**Setting the mean nearest-neighbour distance of LaAgTeS (P2_1/c) by adjusting the biaxial strain in the (010) plane**

The aim of this search is to find the biaxial strain in the (010) plane at which the mean nearest-neighbour distance of LaAgTeS (P2_1/c) reaches 2.686 Å, within 0.002 Å. The question is answered with PBE calculations in VASP 6.6.1. It should be kept in mind that the runs are restricted to the settings -1.6, -0.8, 0, +0.8 and +1.6 %.

As a starting point, a run at 0 % yields 2.691 Å. Stretching a crystal usually moves its atoms apart, as is known from physics. With the current value too high, this fixes the side on which the next setting lies, and -1.6 % was therefore run. Its result was 2.675 Å. A linear estimate from the last two points puts the target at roughly -0.50 %. The next run is therefore made at -0.8 %, the nearest available setting, and gives 2.683 Å. Since the target of 2.686 Å falls between the results for -0.8 % and 0 %, and these are neighbouring settings, no setting in between is available to try. Neither result is within the tolerance, so the search stops here. The better of the two is -0.8 %, with 2.683 Å, and interpolating linearly gives about -0.50 % as the point where the target would be met.

The runs discussed so far are summarised in the table below, which keeps the order in which they were performed.

<table>
<tr><th>strain (%)</th><th>mean nearest-neighbour distance (Å)</th></tr>
<tr><td>0</td><td>2.691</td></tr>
<tr><td>-1.6</td><td>2.675</td></tr>
<tr><td>-0.8</td><td>2.683</td></tr>
</table>